Among 10 crystals of space group P4mm, which one reaches a formation energy of -0.21 eV/atom, to within 0.05 eV/atom? Candidates are calculated one by one with rVV10 in the unnamed code.

Earlier calculations already give the mean nearest-neighbour distance for every candidate. These values are collected in the following table.

| candidate | mean nearest-neighbour distance (Å) |
|---|---|
| ZnCdO2 | 2.1311 |
| ZnPbO2 | 2.1389 |
| In2CdSnO4 | 2.2301 |
| ZnGeO2 | 2.0415 |
| MgSn3O4 | 2.1662 |
| GeSnSe2 | 2.7963 |
| ZnGeSe2 | 2.6055 |
| CdPbSe2 | 2.8225 |
| ZnSnO2 | 2.0912 |
| HfCdCu2O4 | 2.1201 |

For crystals of space group P4mm, those whose mean nearest-neighbour distance is larger have mostly had a formation energy that is higher as well, according to earlier results. That guides which candidate comes next.

The calculation for In2CdSnO4, the first candidate, gives -1.10 eV/atom.

Below target. The next choice is GeSnSe2, with a larger mean nearest-neighbour distance of 2.7963 Å, giving -0.18 eV/atom.

So this is the crystal that fits the target of -0.21 eV/atom. The search ends after two runs.